We search for the share of Cu replaced by Ag that brings the volume per atom of NiCu2 (I4/mmm) to 11.0 Å³, within 0.2 Å³, using PBEsol calculations in GPAW 26.7.0. Results can be obtained for 0, 25, 50, 75 and 100 %, but not for intermediate or other settings.

A first run at 75 % gives 13.7 Å³. Since the value is too high and one point gives no direction, 25 % is tried next, giving 11.9 Å³. The change went the right way but fell short, so the next run is at 0 %, giving 11.0 Å³. This is within tolerance of the target, 11.0 Å³, and the search ends after three runs.

All runs so far, in chronological order:

```
share replaced (%),volume per atom (Å³)
75,13.7
25,11.9
0,11.0
```